Data on NiRuGe2 (P2_1): pressure and the resulting density

The density of NiRuGe2 (P2_1) is to be brought to 9.1 g/cm³, within 0.1 g/cm³, by adjusting the pressure. Each setting is calculated with PBE using CP2K. Calculations are available only at the following settings: 0, 4, 8 and 12 GPa.

At 8 GPa, the first run yields 9.5 g/cm³. Because pressure raises the density, a value that is too high points the search towards 0 GPa, where the result is 9.0 g/cm³.

That is within the tolerance: 0 GPa gives 9.0 g/cm³, and two runs were needed in all. Between the runs, interpolation puts exactly 9.1 g/cm³ at about 1.60 GPa.